The aim here is to find the biaxial strain in the (111) plane for which Sr7CaTi8O24 (Pm-3m) has a mean nearest-neighbour distance of 2.103 Å, within 0.001 Å, using rigid-ion Morse calculations in LAMMPS 22 Jul 2025. Runs are limited to -1, -0.5, 0, +0.5 and +1 %, and no intermediate settings are available.

At 0 %, the starting point, the result is 2.116 Å. Physically, stretching a crystal usually moves its atoms apart. As the value so far is too high, the next run was made with -1 %, which yields 2.103 Å. This value, 2.103 Å at -1 %, meets the target of 2.103 Å, so two runs were sufficient.